**Which of the crystals that contain fluorine has the density I am after**

I want to find which of 13 crystals that contain fluorine has a density of 3.30 g/cm³, within 0.10 g/cm³. I calculate the density for one candidate at a time with PBE in Quantum ESPRESSO.

The mean atomic mass is already known for every candidate and is listed below.

| candidate | structure | mean atomic mass (u) |
|---|---|---|
| Cd3Br3ClF2 | Fmm2 | 72.27 |
| KScCd2F8 | Cm | 38.40 |
| Cs3SF | Pm-3m | 89.96 |
| Cs2GaAgF6 | Fm-3m | 55.74 |
| SrPdF4 | I4/mcm | 45.01 |
| ScF3 | ReO3 type | 25.49 |
| CsRbHfF6 | P3m1 | 56.76 |
| HfPbO2F2 | R3m | 75.95 |
| RbNaGeF6 | P3m1 | 32.79 |
| KCoF3 | cubic perovskite | 31.01 |
| SnAsF | half-Heusler | 70.88 |
| Cs2NaScF6 | P4/mmm | 44.78 |
| RbF | zinc blende | 52.23 |

I go by a trend among crystals that contain fluorine: a higher mean atomic mass usually comes with a higher density.

1. For RbNaGeF6, the first candidate, the result is 3.18 g/cm³.
2. That is too low, so next is a crystal with a higher mean atomic mass: KScCd2F8, at 38.40 u. It gives 3.27 g/cm³.

Good enough: this crystal meets the target, and it took two runs.